**Search for a target linear thermal expansion coefficient at 300 K among crystals of space group I-42d that contain phosphorus**

The aim is to find which of 9 crystals of space group I-42d that contain phosphorus has a linear thermal expansion coefficient at 300 K of 4.6 ×10⁻⁶/K, within 0.1 ×10⁻⁶/K. The linear thermal expansion coefficient at 300 K is calculated with PET-OMAD-S in UPET 0.3.1, one candidate at a time.

The table below lists the formation energy of each candidate, taken from earlier calculations.

| candidate | formation energy (eV/atom) |
|---|---|
| ZnSnP2 | -0.185 |
| GaAlP2 | -0.482 |
| ZnGeP2 | -0.209 |
| MgGeP2 | -0.292 |
| CuGeP2 | -0.054 |
| Al2AsP | -0.499 |
| CdGeP2 | -0.097 |
| In2AsP | -0.200 |
| Ga2AsP | -0.356 |

Earlier results for crystals of space group I-42d that contain phosphorus indicate that the formation energy and the linear thermal expansion coefficient at 300 K mostly rise together. Candidates with a higher formation energy are therefore expected to have a larger linear thermal expansion coefficient at 300 K. The calculation for In2AsP, the first candidate, gives 3.8 ×10⁻⁶/K. Because the last result is too low, the search moves to a crystal with a higher formation energy, namely CuGeP2 (-0.054 eV/atom). The result is 4.6 ×10⁻⁶/K. That result is within the tolerance, so this is the crystal that was sought.